Target band gap in crystals of space group P1

The task is to find, among 17 crystals of space group P1, one with a band gap of 0.91 eV, within 0.20 eV. Candidates are calculated one by one with PBEsol in VASP 6.6.1. Earlier calculations give the mean nearest-neighbour distance for each candidate. The values are listed below.

```json
[
  {"candidate": "Mg3ZnSi4As8", "mean nearest-neighbour distance (Å)": 2.4031},
  {"candidate": "ZnBePb2As4", "mean nearest-neighbour distance (Å)": 2.3912},
  {"candidate": "SiGe3N4O2", "mean nearest-neighbour distance (Å)": 1.7347},
  {"candidate": "ZrSiGeSnO8", "mean nearest-neighbour distance (Å)": 1.7308},
  {"candidate": "Ga6As3PN2", "mean nearest-neighbour distance (Å)": 2.1206},
  {"candidate": "Li4Al3GaO8", "mean nearest-neighbour distance (Å)": 1.8253},
  {"candidate": "HfTi7O16", "mean nearest-neighbour distance (Å)": 1.8884},
  {"candidate": "MgZnCd2Te2S2", "mean nearest-neighbour distance (Å)": 2.4792},
  {"candidate": "HfSi2GeO8", "mean nearest-neighbour distance (Å)": 1.7900},
  {"candidate": "Ga2In4Sb3AsP2", "mean nearest-neighbour distance (Å)": 2.5196},
  {"candidate": "Zn4Cd8Te4Se3S5", "mean nearest-neighbour distance (Å)": 2.4992},
  {"candidate": "ZnHg5Te6", "mean nearest-neighbour distance (Å)": 2.7090},
  {"candidate": "GaInP2N4O2", "mean nearest-neighbour distance (Å)": 1.6768},
  {"candidate": "Li2SeC2SN2", "mean nearest-neighbour distance (Å)": 1.4987},
  {"candidate": "CuAsN2", "mean nearest-neighbour distance (Å)": 1.8455},
  {"candidate": "Mg4HfSi2SnN8", "mean nearest-neighbour distance (Å)": 1.8672},
  {"candidate": "ZnCd3HgTe5", "mean nearest-neighbour distance (Å)": 2.7390}
]
```

Among crystals of space group P1, those with a larger mean nearest-neighbour distance mostly have a smaller band gap. We use this trend to choose the next candidate.

1. The first candidate is Zn4Cd8Te4Se3S5. Its band gap comes out at 0.63 eV.
2. Since the result is too low, the next choice is ZnBePb2As4, with a smaller mean nearest-neighbour distance of 2.3912 Å. The calculation gives 0.00 eV.
3. With ZnBePb2As4, the value went the wrong way. The mean nearest-neighbour distance alone does not decide the outcome. We go on. Since the result is too low, the next choice is Ga6As3PN2, with a smaller mean nearest-neighbour distance of 2.1206 Å. The calculation gives 0.91 eV.

This crystal meets the target. No further candidates are needed.